Choosing the pressure at which Y (hcp) attains a required shortest interatomic distance

For Y (hcp), which pressure gives a shortest interatomic distance of 3.470 Å, within 0.030 Å? We answer this with calculations in the unnamed code, using PBE. A run may be requested at -2, -1, 0, 3, 7, 15, 30, 50, 75 and 100 GPa, but not at any other setting.

Starting at 0 GPa, we obtain 3.538 Å. As things stand the result is too high. We know that pressure usually brings the atoms closer together, and this points towards 30 GPa. That setting gives 3.123 Å. Drawing a straight line through the last two results, we expect the target at about 4.9 GPa. The nearest setting we can use is 3 GPa. It gives 3.461 Å. That is close enough to the target to count, and the search ends here.